**Finding a set mean nearest-neighbour distance among crystals of four elements**

Question: which of 9 crystals of four elements has a mean nearest-neighbour distance of 1.8488 Å, within 0.0300 Å? The mean nearest-neighbour distance is calculated with PBEsol in Quantum ESPRESSO, one candidate at a time. The mean atomic mass is known for all candidates and is given here.

```
candidate	structure	mean atomic mass (u)
ZnCdC2O6	R-3	29.78
AlW2Mo2S8	Imm2	64.85
MgFePbH6	F-43m	32.60
HfSiCN	R3m	58.15
CsAlSiO4	Pnc2	36.00
AlCoNiPt	Pmmm	84.92
Ga2InAu3C3	P-62m	97.91
Hg2GePbO6	R-3	77.70
Cd2Hg2Te3S	Pm	130.11
```

Earlier results for crystals of four elements show that a higher mean atomic mass mostly goes with a larger mean nearest-neighbour distance. This guides the choice.

The first candidate is ZnCdC2O6. Its mean nearest-neighbour distance is 1.4730 Å. This is too low. The next candidate is HfSiCN, whose mean atomic mass is higher, at 58.15 u. It gives 2.0750 Å. A straight line through the last two points meets the target near a mean atomic mass of 47.49 u. Among those left, CsAlSiO4 is nearest with 36.00 u. Its result is 1.8283 Å. That matches 1.8488 Å. Search done after three runs.